Our goal is a crystal with a minimum direct gap of 3.76 eV, within 0.20 eV, among 9 crystals of three elements. With G0W0@PBE in ABINIT, we calculate one candidate at a time until we find one. Before these calculations, all structures were relaxed with a different method, PBEsol.

To guide the choice, the table below lists the mean atomic mass of each candidate, which is already known.

```json
[
  {"candidate": "MgCd2S3 (P3m1)", "mean atomic mass (u)": 57.6},
  {"candidate": "ZrHfSe4 (P-4m2)", "mean atomic mass (u)": 97.6},
  {"candidate": "TlBiBr4 (Cmmm)", "mean atomic mass (u)": 122.2},
  {"candidate": "BaMg2Bi2 (P-3m1)", "mean atomic mass (u)": 120.8},
  {"candidate": "SrTiO3 (Amm2)", "mean atomic mass (u)": 36.7},
  {"candidate": "Li3ClO (Pm-3m)", "mean atomic mass (u)": 14.5},
  {"candidate": "LaOF (P4/nmm)", "mean atomic mass (u)": 58.0},
  {"candidate": "GaInP2 (P-4m2)", "mean atomic mass (u)": 61.6},
  {"candidate": "CaHF (half-Heusler)", "mean atomic mass (u)": 20.0}
]
```

Among crystals of three elements, earlier results show that the minimum direct gap is mostly smaller when the mean atomic mass is higher, which gives us a sensible order in which to test the candidates. As a first candidate we take MgCd2S3, which gives 2.66 eV. That falls short of the target, so we move to SrTiO3, which has a lower mean atomic mass of 36.7 u. The calculation gives 3.85 eV. The search among the crystals is complete, since this one meets the target of 3.76 eV.